Which of 10 crystals that contain tungsten has a density of 7.5 g/cm³, within 0.3 g/cm³? We calculate the density for one candidate at a time, using r2SCAN+SOC in the unnamed plane-wave code. We already know the mean atomic mass for all candidates. The table shows these values.

<table>
<tr><th>candidate</th><th>structure</th><th>mean atomic mass (u)</th></tr>
<tr><td>W2MoSi6</td><td>C2/m</td><td>70.2</td></tr>
<tr><td>W4C3</td><td>Cmmm</td><td>110.2</td></tr>
<tr><td>AlWSe2S2</td><td>Cmmm</td><td>72.1</td></tr>
<tr><td>TaWCN</td><td>Pmm2</td><td>97.7</td></tr>
<tr><td>Ti3Ru2W</td><td>P4/mmm</td><td>88.3</td></tr>
<tr><td>Ti2Pd3WGe3</td><td>Amm2</td><td>90.7</td></tr>
<tr><td>Ti3Zn2W</td><td>P4/mmm</td><td>76.4</td></tr>
<tr><td>TiW</td><td>Fd-3m</td><td>115.9</td></tr>
<tr><td>WP2</td><td>Cmc2_1</td><td>81.9</td></tr>
<tr><td>WO3</td><td>ReO3 type</td><td>58.0</td></tr>
</table>

The choice was guided by earlier results for crystals that contain tungsten. In that group, those with a higher mean atomic mass mostly have a higher density. Our first candidate is AlWSe2S2, with a calculated density of 5.8 g/cm³. This is too low. So we pick a crystal with a higher mean atomic mass: WP2, with 81.9 u. It gives 9.2 g/cm³. We draw a straight line through the last two results. It meets the target at a mean atomic mass of about 77.0 u. The nearest remaining crystal is Ti3Zn2W (76.4 u). Its result is 8.1 g/cm³. At this point no candidate is left to try in the expected range. The search rule and the earlier results put the mean atomic mass of the wanted crystal between 72.1 u and 76.4 u. The closest we found was Ti3Zn2W, at 8.1 g/cm³. The search ends without a crystal that fits.